Picking one of the crystals of space group P-6m2 by its Debye temperature

The question here is which of 9 crystals of space group P-6m2 has a Debye temperature of 519.7 K, within 10.0 K, where the Debye temperature is calculated with SevenNet-l3i5 in SevenNet 0.13.0 one candidate at a time.

We start from the volume per atom of each candidate, which earlier calculations provide, as shown in the following table.

```
candidate,volume per atom (Å³)
Sr2Sc2As2C,24.971
La2LuScO6,15.746
FeNiIr2,12.568
Ba2Sc2As2C,26.878
Sc2GaInO6,12.380
MgTiInC,16.620
EuAl9PdRh,18.828
Ca2Sc2As2C,23.053
ZrHfN2,11.972
```

For crystals of space group P-6m2, earlier results suggest that the volume per atom and the Debye temperature mostly move in opposite directions, so those with a larger volume per atom tend to have a lower Debye temperature. This guides the choice. A first calculation for La2LuScO6 gives a Debye temperature of 399.7 K. Because the result is too low, we choose ZrHfN2 next, whose volume per atom of 11.972 Å³ is smaller. Its value is 523.0 K. This crystal therefore fulfils the search, which ends after two runs.